Screening crystals of three elements for a target longitudinal speed of sound

Among 16 crystals of three elements, which reaches a longitudinal speed of sound of 4.6 km/s to within 0.1 km/s? UPET calculations with PET-OMat-S, one candidate at a time, will tell. Table: mean nearest-neighbour distance of each candidate, from earlier calculations.

```
candidate,structure,mean nearest-neighbour distance (Å)
LuCoRh,Imma,2.6473
Ti3Al2Mo3,R32,2.5783
Al3SbAs2,Imm2,2.5155
Hf4Co3Ni,Im-3m,2.7344
CrRu6Mo,Pmm2,2.6482
MnNi6Sn,Fm-3m,2.5793
LuZrHf2,Pmm2,3.1815
ZnCd3S4,P-43m,2.4519
Pb2SeS,P4/mmm,3.0576
MgZnO2,P4/nmm,2.1301
NbV2W,Heusler,2.7058
NiPdSi2,Pmn2_1,2.3559
MgSnN2,P3m1,2.0670
K4PbP2,R-3m,3.0896
Mn2CoIr,C2/m,2.4813
ScCoH2,Pmmm,1.7503
```

Among crystals of three elements, a larger mean nearest-neighbour distance has mostly gone with a lower longitudinal speed of sound in earlier results, and the search uses this. K4PbP2 comes first and gives 3.1 km/s. The value falls short of the target, so the next candidate has a smaller mean nearest-neighbour distance. MnNi6Sn, at 2.5793 Å, gives 5.5 km/s. Linear estimate: mean nearest-neighbour distance ≈ 2.7707 Å. Closest remaining candidate: Hf4Co3Ni, at 2.7344 Å. Result: 4.1 km/s. A straight line through the last two results gives a target mean nearest-neighbour distance of about 2.6790 Å. NbV2W, at 2.7058 Å, is the closest one left and yields 4.7 km/s. It meets the target 4.6 km/s, and the search ends with this crystal.